# Matching a required Fermi velocity within crystals of space group Pmmm

The search covers 12 crystals of space group Pmmm. Fermi velocity is calculated successively with WC in SIESTA 5.4.2 until a value within 0.1 ×10⁵ m/s of 2.5 ×10⁵ m/s is found. Mean atomic mass is already known for each candidate:

| candidate | mean atomic mass (u) |
|---|---|
| Ni3Pt | 92.8 |
| MnFeCoNi | 57.1 |
| Ta2AuPd | 166.3 |
| FeCo3 | 58.2 |
| MgTa2Au | 145.8 |
| Zn2PdPt | 108.1 |
| LiTa2Au | 141.5 |
| FeCoNiPd | 70.0 |
| FePd3 | 93.8 |
| Ta2AgAu | 166.7 |
| NiCuRu2 | 81.1 |
| FeCoNiPt | 92.1 |

Among crystals of space group Pmmm, a higher mean atomic mass has mostly gone with a higher Fermi velocity in earlier results, and the search uses this. For NiCuRu2, the first candidate, the calculation gives 3.4 ×10⁵ m/s. Since the value is above the target, FeCoNiPd is chosen for its lower mean atomic mass (70.0 u). Result: 3.5 ×10⁵ m/s. FeCoNiPd does not follow the rule of thumb: its result lies further from the target. Mean atomic mass alone does not determine the outcome. Since the value is above the target, MnFeCoNi is chosen for its lower mean atomic mass (57.1 u). Result: 2.6 ×10⁵ m/s. Search complete: this crystal meets 2.5 ×10⁵ m/s.